Calculations with PBEsol, performed in Quantum ESPRESSO, are used to locate the biaxial strain in the (0001) plane at which GaIn3O6 (R3) has a volume per atom of 11.57 Å³, within 0.01 Å³. Within this study, a crystal can be computed at -2.4, -1.6, -0.8 and 0 % only.

The search begins at −0.8 %, where the result is 11.76 Å³.

It is well established that stretching a crystal usually gives it more volume. As the current result was too high, the setting −2.4 % was the sensible next choice, and it returned 11.57 Å³. That is close enough to the target of 11.57 Å³, so the search stops after two runs.